The task is to find the biaxial strain in the (100) plane at which Si6GeC7 (I-4m2) has a density of 3.763 g/cm³, within 0.009 g/cm³. Calculations with MACE-MPA-0+D3(BJ) in MACE provide the answer. For this task, you pick your runs from -3, -2, -1 and 0 % and from nothing else.

A first calculation at 0 % gives 3.651 g/cm³. So far the result is too low. We know that stretching a crystal usually lowers its density. This tells us which side to search, and the next run uses -2 %, which gives 3.769 g/cm³. With this result the search is complete. Exactly 3.763 g/cm³ corresponds to about -1.90 %, interpolated between the runs.